Finding a crystal with a specified elastic constant C13 among crystals that contain zirconium

This search looks for an elastic constant C13 of 102 GPa, within 5 GPa, among 10 crystals that contain zirconium. Each candidate is calculated in turn with SevenNet-0 in SevenNet 0.13.0. Known values of the volume per atom, from earlier calculations, are listed for each candidate in the table.

| candidate | volume per atom (Å³) |
|---|---|
| Zr4HfSe10 (I4/m) | 23.731 |
| ZrMnO3 (R3c) | 12.695 |
| ZrHfTi2N4 (P4mm) | 10.896 |
| ZrHfN2 (P-3m1) | 11.990 |
| Zr3Hf4Al (P-6m2) | 21.970 |
| Zr2TiC (P6_3/mmc) | 17.391 |
| ZrPbN2 (R-3m) | 15.229 |
| Zr3GeO8 (R-3m) | 10.929 |
| Zr2Hf3N5 (R-3m) | 11.933 |
| ZrHfMoN3 (P3m1) | 11.378 |

Among crystals that contain zirconium, those with a larger volume per atom mostly have a lower elastic constant C13, according to earlier results. The search uses this trend.

The first candidate is ZrPbN2. Its elastic constant C13 comes out as 94 GPa. The result is too low. We therefore pick a crystal with a smaller volume per atom: ZrMnO3, at 12.695 Å³. It gives 101 GPa. This crystal is therefore the one sought, and the search ends.